Tuning the lattice parameter a of RbInS2 (I-42d) by pressure

At which pressure does RbInS2 (I-42d) have a lattice parameter a of 7.30 Å? Tolerance 0.01 Å. Runs use PBEsol in VASP. We can compute at 0, 1.5, 3 and 4.5 GPa and at no other settings.

Run 1, at 4.5 GPa, gives 7.26 Å. Value too low at this point. Pressure usually shortens the lattice parameters, so we try 1.5 GPa next. The run gives 7.33 Å. A line through the last two points hits the target near 2.8 GPa. Closest option is 3 GPa. Got 7.30 Å. The result is within the tolerance. The search is finished after three runs.

Full list of runs, in sequence:

\begin{tabular}{lr}
\hline
pressure (GPa) & a (Å) \\
\hline
4.5 & 7.26 \\
1.5 & 7.33 \\
3 & 7.30 \\
\hline
\end{tabular}